### Selecting from crystals of space group P4/nmm by volume per atom

The question here is which of the 11 crystals of space group P4/nmm comes to a volume per atom of 17.642 Å³, to within 0.400 Å³. Calculations are done one candidate at a time, with MACE-MPA-0+D3(BJ) in MACE 0.3.16. Each candidate's mean atomic mass, known in advance, is as follows.

| candidate | mean atomic mass (u) |
|---|---|
| BiClO | 86.8 |
| BaNaZrBiO6 | 55.7 |
| BiIO | 117.3 |
| BaSrZrHfO6 | 59.1 |
| LiBeAs | 30.3 |
| LuIO | 106.0 |
| Cd3SiO5 | 49.5 |
| ZrSiSe | 66.1 |
| BiBrO | 101.6 |
| Na2AlH4ClO4 | 14.7 |
| Na2BH4ClO4 | 13.4 |

Earlier work on crystals of space group P4/nmm suggests that their mean atomic masses and volumes per atom mostly rise together, a higher mean atomic mass going with a larger volume per atom. That guided the selection here. LiBeAs is calculated first and gives 13.672 Å³. Too low. Moving to a higher mean atomic mass, the search takes BaSrZrHfO6, at 59.1 u, which returns 14.570 Å³. To bring the value up, a candidate with a higher mean atomic mass is needed. BiClO, whose mean atomic mass is 86.8 u, gives 18.578 Å³. With the result too high, the next choice is ZrSiSe, which has a lower mean atomic mass (66.1 u). The calculation gives 17.814 Å³. The search ends with this crystal, whose result is within the tolerance.